Finding the pressure that gives Sb2TeS2 (I4/mmm) a chosen change in volume per atom

Problem: find the pressure for which the calculated change in volume per atom of Sb2TeS2 (I4/mmm) lies within 0.30 % of -7.35 %. Method: PET-MAD-S 1.6, in UPET. Only the following settings are available for runs: 1.5, 3, 4.5 and 6 GPa.

Starting at 6 GPa, we find -9.19 %.
An initial calculation at the limit of the range gave a value below the target. Only settings in one direction are therefore left, and 3 GPa follows with -5.40 %.
If the value changes linearly, the target lies at about 4.5 GPa. So we take 4.5 GPa, the nearest setting, and find -7.42 %.
The result at 4.5 GPa, -7.42 %, is close enough to -7.35 %, and we stop after three runs.